The aim is a formation energy of -2.736 eV/atom (within 0.100 eV/atom) among 10 crystals that contain indium. LAK calculations in VASP treat one candidate at a time.

Each candidate's mean atomic mass, available beforehand, is tabulated below.

| candidate | structure | mean atomic mass (u) |
|---|---|---|
| ScAl2InO6 | R3 | 31 |
| InAuPd3Sn | P3m1 | 125 |
| InBSb2 | R3m | 92 |
| NbIn2SbO8 | P2 | 48 |
| InBO3 | R-3c | 35 |
| YGaIn4N6 | P3 | 58 |
| AlInB2O6 | R-3 | 26 |
| LiInO2 | R-3m | 38 |
| ScInO3 | R3c | 42 |
| InN | wurtzite | 64 |

Within crystals that contain indium, previous results link a higher mean atomic mass mostly to a higher formation energy. The next candidate is chosen with this in mind. The first candidate, InN, gives a formation energy of -0.199 eV/atom. Since the value is too high, AlInB2O6 is tried next, having a lower mean atomic mass of 26 u. It yields -2.704 eV/atom. This crystal is the one sought, and the search ends after two runs.